### Finding the strain along [110] under uniaxial stress that gives Ti2TaNbRu4 (P4/mmm) a target uniaxial stress

Our aim is a uniaxial stress of -4.0 GPa for Ti2TaNbRu4 (P4/mmm), within 0.3 GPa. The setting to vary is the strain along [110] under uniaxial stress, and each run is a PBE calculation in VASP 6.6.1. Runs can be done at -2, -1, +1 and +2 %, but not at any setting in between or beyond.

We start at +2 % and get 2.3 GPa.

Physics helps here: more stretching needs more tensile stress. As the current value is too high, we move to -1 %. The result is -2.0 GPa.

A straight line through the last two runs reaches the target at about -2.4 %. The nearest available setting is -2 %, which gives -4.2 GPa.

This result is close enough, so no further runs are needed.